## Which of the crystals that contain nitrogen has the required minimum direct gap

We searched 10 crystals that contain nitrogen for a minimum direct gap of 6.540 eV (tolerance 0.100 eV), calculating one candidate after another with r2SCAN+D3(BJ) in GPAW 26.7.0. Earlier calculations give the volume per atom of each candidate:

| candidate | volume per atom (Å³) |
|---|---|
| GaN (wurtzite) | 11.6 |
| Ga3AlN4 (P-43m) | 11.3 |
| AlN (wurtzite) | 10.4 |
| BN (NiAs type) | 5.3 |
| ScB5N6 (P-62m) | 9.4 |
| AlN (zinc blende) | 10.4 |
| B4AsN3 (P-6m2) | 11.4 |
| MgSiN2 (P3m1) | 10.7 |
| GaN (rock salt) | 9.4 |
| BN (rock salt) | 5.3 |

Going by earlier results for crystals that contain nitrogen, candidates with a larger volume per atom should mostly have a smaller minimum direct gap, so the choice is made on that basis.

1. We began with Ga3AlN4, which gives 2.868 eV.
2. The value is too low, so the next candidate, BN (rock salt), has a smaller volume per atom (5.3 Å³). It yields 6.548 eV.

This meets the target of 6.540 eV, so it is the crystal in question.